The biaxial strain in the (001) plane at which the volume per atom of ZrHfO4 (I4_1/a) equals 12.257 Å³, to within 0.040 Å³, is found by calculations in SevenNet with SevenNet-l3i5. Runs can be carried out at 0, +1.5, +3 and +4.5 % and at no other setting.

First run: 0 %, result 11.516 Å³. The last result is too low, and stretching a crystal usually gives it more volume. Accordingly, +1.5 % is tried next. It yields 11.790 Å³. A straight line through the last two runs reaches the target at about +4.1 %. The nearest available setting is +4.5 %, which gives 12.236 Å³. This meets the target 12.257 Å³ within the tolerance. The search ends, having taken three runs.